To find which of 13 crystals of 5 elements has a longitudinal speed of sound of 6.339 km/s within 0.200 km/s, calculations with PET-MAD-S 1.6+D3(BJ) in UPET 0.3.1 were carried out candidate by candidate. Each candidate's mean atomic mass, known beforehand, is shown below.

| candidate | mean atomic mass (u) |
|---|---|
| Bi2Sb2Te2Se3S (Cm) | 119 |
| Ga6In6Sb9As2P (P1) | 99 |
| Y2Sc2GaInN6 (C2) | 45 |
| Ga2In2SbAsP2 (Pm) | 78 |
| Y2AlGa3In2N8 (Pm) | 47 |
| AlGaIn2As2P2 (Fmm2) | 67 |
| Sc4AlGa2InN8 (Cm) | 36 |
| La6Ag2SiGeS14 (P3) | 67 |
| YSc4Al4GaN10 (C2) | 29 |
| Ga6Cu2As3PTe4 (Fmm2) | 82 |
| Ga3In3Sb2As2P2 (Pmn2_1) | 84 |
| BeCu2SiSeS3 (Cm) | 42 |
| Al3Ga3Sb3As2P (P31m) | 70 |

In the search, use was made of the tendency, seen in earlier results for crystals of 5 elements, of a higher mean atomic mass to go mostly with a lower longitudinal speed of sound. The first candidate is La6Ag2SiGeS14, whose longitudinal speed of sound was calculated as 4.673 km/s. A crystal with a lower mean atomic mass was needed after this low value, and Y2Sc2GaInN6, at 45 u, was calculated, giving 6.325 km/s. This crystal was therefore identified as the one sought, after two runs.